We have 14 crystals of three elements to choose from. We want one with a Debye temperature of 486.87 K, give or take 20.00 K. Each candidate is calculated in turn with PBEsol in the unnamed plane-wave code. Here is the volume per atom of each candidate, as found in earlier calculations.

```
candidate     structure  volume per atom (Å³)
GaInO3              R32                11.182
VAlN2             P-4m2                10.807
Ce3SnO8            C2/m                12.663
Rb3W2Cl9       P6_3/mmc                26.798
Y2Sc2O           P4/mmm                20.831
Ti2SiN              R3m                12.023
NbAlC2             R-3m                10.338
LaPtBi     half-Heusler                26.968
LiYGe            P6_3mc                19.421
B6PN5              P31m                 6.776
TiTaMo2            P2/m                15.914
AlCuIr             P3m1                13.392
W2P3N                Cm                14.296
NiRhRu2            P3m1                12.779
```

To choose, we use what earlier results show for crystals of three elements. Those with a larger volume per atom mostly have a lower Debye temperature.

We begin with Y2Sc2O and get 385.24 K. Too low. The next candidate should have a smaller volume per atom. We choose LiYGe, whose volume per atom is 19.421 Å³, and get 421.15 K. From the last two results, a straight line points to a volume per atom of roughly 16.841 Å³. We take TiTaMo2, with 15.914 Å³, as the closest. It gives 318.85 K. The rule of thumb fails for TiTaMo2. Its result is further from the target. Other things matter besides the volume per atom. We go on. We are below the target. So we look for a smaller volume per atom. NiRhRu2, at 12.779 Å³, gives 480.34 K. So the search ends here, after four runs. This is the crystal we wanted.